### Searching among crystals that contain antimony for a crystal with a chosen shear modulus

Target for this search: a shear modulus of 33.91 GPa, within 1.00 GPa, among 11 crystals that contain antimony. Candidates are calculated in turn with PET-OMat-S in UPET. Listed here is mean nearest-neighbour distance for the candidates, as found in earlier calculations.

```
candidate,structure,mean nearest-neighbour distance (Å)
Zr4Co4Bi3Sb,P-43m,2.67
Al2InSb2As,I-4m2,2.64
In4SbAs3,Pmm2,2.70
In5Sb3As2,R3m,2.77
Ga5BSb5As,Pmm2,2.57
Al4SbAs2P,Amm2,2.46
Ga5InSb3P3,Pm,2.48
Cu2Ru2SbAs,P4mm,2.50
Li3Sb,P6_3/mmc,2.71
Cs3SbAsCl9,P3m1,2.80
Bi2Sb2Te3Se3,Cm,2.94
```

Guiding the choice is a rule from earlier results for crystals that contain antimony: as mean nearest-neighbour distance rises, shear modulus mostly falls. For the first candidate, Cs3SbAsCl9, the shear modulus comes out at 5.36 GPa. The value lies below the target. A candidate with a smaller mean nearest-neighbour distance is needed. Ga5BSb5As, at 2.57 Å, gives 24.36 GPa. Since the result is too low, Ga5InSb3P3 is chosen next for its smaller mean nearest-neighbour distance of 2.48 Å, and it gives 33.74 GPa. This crystal is the one that was looked for, and the search ends here.